**Search over biaxial strain in the (001) plane for a target minimum direct gap in V2O5 (Pmmn)**

Using VASP with MS2, we locate the biaxial strain in the (001) plane at which V2O5 (Pmmn) reaches a minimum direct gap of 2.52 eV to within 0.01 eV. Before computing these values, we optimize the structures with r2SCAN. The available settings are limited to -3.6, -2.4, -1.2 and 0 %.

At 0 %, the first calculation yields 2.27 eV.

The result at the extreme setting lies below the target, which leaves settings on a single side. Of these, -1.2 % is the next to run, and it returns 2.36 eV.

From a straight line through the two most recent runs, the target lies at roughly -3.3 %. At -3.6 %, the closest available setting, we find 2.52 eV.

The search therefore ends after three runs, since the result falls within the tolerance.

The next table records the complete sequence of runs described in this section, in the order in which we made them.

```
strain (%)  minimum direct gap (eV)
0                              2.27
-1.2                           2.36
-3.6                           2.52
```